A crystal with a given maximum atomic spin moment among crystals that contain vanadium

The aim is to find, among 13 crystals that contain vanadium, one with a maximum atomic spin moment of 1.08 μB ± 0.02 μB. Candidates are calculated one by one with r2SCAN+rVV10 in VASP. Relaxation of the structures was done earlier with PBE+D3(BJ), not with the method used here. The following table gives the density of states near the Fermi level of every candidate. The values come from earlier calculations.

| candidate | structure | DOS within 0.2 eV of the Fermi level (states/eV per atom) |
|---|---|---|
| VBiTe4 | P2/m | 0.552 |
| VSnSe3S | P3m1 | 0.359 |
| VCrS4 | P-6m2 | 0.144 |
| VWSe2S2 | P3m1 | 0.131 |
| VSeS | P3m1 | 0.351 |
| VBiSe4 | P2/m | 0.578 |
| VSe2 | P6_3/mmc | 0.123 |
| VBiSe4 | P3m1 | 0.767 |
| HfVSe3S | Pm | 0.330 |
| NbVS4 | P-6m2 | 0.534 |
| HfVSe4 | C2/m | 0.321 |
| VSbI4Cl4 | Pmmm | 0.257 |
| TaVSe2S2 | P3m1 | 0.435 |

The choice is guided by earlier results for crystals that contain vanadium. In these, the maximum atomic spin moment is mostly larger where the density of states near the Fermi level is higher.

1. The search begins with VSnSe3S. The calculated maximum atomic spin moment is 1.44 μB.
2. This is too high. A crystal with a lower density of states near the Fermi level is next: VSe2, with 0.123 states/eV per atom. It gives 1.08 μB.

That is within the tolerance, so this crystal is the one sought. The search took two runs.